# Search for a target electron affinity among films that contain aluminium

Which of 11 films that contain aluminium has an electron affinity of 3.953 eV, to within 0.070 eV? The electron affinity is obtained candidate by candidate from PBE calculations in VASP.

The band gap of every candidate is known from earlier calculations and is given in the following table.

| candidate | crystal structure | film | band gap (eV) |
|---|---|---|---|
| Al3GaSb2P2(11-20) | R3m | 6.2 Å | 0.2 |
| Al2CO(11-20) | P-6m2 | 5.2 Å | 1.7 |
| AlGaInSb3(11-20) | P3m1 | 6.7 Å | 0.2 |
| AlIn2Cu3O6(100) | C2/m | 21.4 Å | 0.1 |
| Al2GaIn2Sb5(100) | Imm2 | 6.8 Å | 0.3 |
| Al3As2N(100) | I-4m2 | 9.4 Å | 0.4 |
| Al2Ga2AsP3(11-20) | R3m | 5.9 Å | 0.5 |
| Al2Ga2InAs2P3(010) | Cm | 6.0 Å | 0.5 |
| Al2Ga3As5(100) | Imm2 | 8.1 Å | 1.1 |
| AlInAs2(11-20) | R3m | 8.4 Å | 1.2 |
| Al5Ga3B2N10(11-20) | – | 8 Å, B at the surface | 2.1 |

Earlier results for films that contain aluminium show that those with a larger band gap mostly have a smaller electron affinity. This trend guides the choice of candidates.

AlIn2Cu3O6(100) is taken first and gives 5.514 eV. Since the result is too high, Al2CO(11-20) is chosen next for its larger band gap (1.7 eV). Its calculation yields 3.087 eV. By a linear estimate, the target corresponds to a band gap of about 1.1 eV. Al2Ga3As5(100), whose band gap of 1.1 eV is nearest among the remaining candidates, yields 3.979 eV. This crystal thus meets the target of 3.953 eV within the tolerance and ends the search after three runs.